For GaCu2Ir (Heusler), the task is to tune the pressure until the change in volume per atom is -7.99 % to within 0.30 %. The calculations were done with PBEsol in GPAW. Runs are limited to 5, 10, 15 and 20 GPa, and no other settings are available.

First run: 5 GPa, giving -2.31 %. That first value was too high, and because it came from the setting at the edge of the range, there's just one direction left to try. 15 GPa came next and gave -6.16 %. Going by a straight line through the previous two points, the target should be near 19.8 GPa. At 20 GPa, the nearest setting on offer, the result is -7.79 %. This one is inside the tolerance, which ends the search.